**Searching films that contain magnesium for a target ionisation energy**

Which of 13 films that contain magnesium reaches an ionisation energy of 6.982 eV, to within 0.060 eV? Candidates are calculated in turn with PBE0@PBE in GPAW 26.7.0. Before these calculations, the geometries were relaxed with PBE.

The table below lists the band gap of every candidate, taken from earlier calculations.

```
candidate        crystal structure    film  band gap (eV)
Mg3Zn2O5(001)                 Immm  15.1 Å          3.613
MgCd2O3(10-10)               P-3m1   5.6 Å          2.552
MgHgTeSe(11-20)                R3m  13.5 Å          2.261
MgSiO3(10-11)                  R-3   8.0 Å          5.581
MgPbSeS(11-20)                 R3m   4.0 Å          4.020
MgZnTe2(11-20)                P3m1   8.9 Å          3.630
MgZnCd2Te4(010)                 Cm   6.9 Å          3.089
SrMg2N2(11-20)               P-3m1   3.6 Å          2.116
MgO(110)                 rock salt   7.5 Å          4.183
Mg3TeSeS(11-20)               P3m1   6.4 Å          3.810
MgF2(001)                     Pa-3  10.0 Å          8.443
MgCdTe2(11-20)                 R3m  13.9 Å          3.030
MgZnO2(11-20)                 R-3m   7.6 Å          3.251
```

The choice is guided by earlier results for films that contain magnesium: in these, a larger band gap mostly comes with a higher ionisation energy.

For Mg3Zn2O5(001), the first candidate, the result is 7.559 eV.

The value is too high, which points to a smaller band gap. The next candidate, MgCdTe2(11-20) at 3.030 eV, gives 6.388 eV.

A straight line through the last two results puts the target at a band gap of about 3.326 eV. Of the remaining candidates, MgZnO2(11-20) comes nearest with 3.251 eV and gives 6.496 eV.

At this point the search is closed without a result. Its guiding rule and the values obtained so far require band gap between 3.251 eV and 3.613 eV. The untried candidates all lie outside this window. The nearest computed value was MgZnO2(11-20)'s, at 6.496 eV.